A search was undertaken among 12 crystals that contain tantalum for a formation energy of -2.3260 eV/atom, within 0.1000 eV/atom. Candidates are treated individually, with PBEsol in VASP 6.6.1. Earlier calculations give the following values of the mean nearest-neighbour distance for the candidates.

| candidate | structure | mean nearest-neighbour distance (Å) |
|---|---|---|
| KTa2AgO6 | R32 | 2.11 |
| BaTaSbO6 | P312 | 2.08 |
| ScTaPb2O6 | Pmm2 | 2.08 |
| TaGaSi | P3_212 | 2.63 |
| TiTaO4 | Pmn2_1 | 1.97 |
| TiTaC | Imma | 2.11 |
| HfTa2NbC4 | P2/m | 2.23 |
| TaRuSb | half-Heusler | 2.65 |
| Ta6GeSn | Pm-3 | 2.65 |
| LuTaO4 | Pmn2_1 | 1.93 |
| Y3TaO7 | Cmcm | 2.09 |
| Ti2TaNbO8 | C222 | 1.98 |

The choice among the candidates draws on earlier results for crystals that contain tantalum, in which those with a larger mean nearest-neighbour distance mostly also have a higher formation energy.

The search started from Ti2TaNbO8, for which the calculated formation energy is -2.9117 eV/atom.

Because the result is too low, a candidate with a larger mean nearest-neighbour distance followed, namely KTa2AgO6 with 2.11 Å. The calculated value is -2.3929 eV/atom.

This crystal is therefore the one sought, and the search is concluded after two runs.